The question here concerns TiPtSi (Pnma): for what biaxial strain in the (100) plane is its mean nearest-neighbour distance equal to 2.5279 Å, within 0.0040 Å? I address it with MACE-MPA-0, as implemented in MACE. Calculations are available only at the following settings: -2.4, -1.2, 0, +1.2 and +2.4 %.

I started the search at 0 %, where the value comes out as 2.4929 Å. The search has so far produced a value that is too low. As stretching a crystal usually moves its atoms apart, the setting to try next is +1.2 %. Its result is 2.5124 Å. On a linear estimate from the last two runs, the target lies at about +2.2 %. The next run was therefore at +2.4 %, which is as close as the settings allow, and it gives 2.5287 Å. That is close enough to 2.5279 Å, and the search is complete.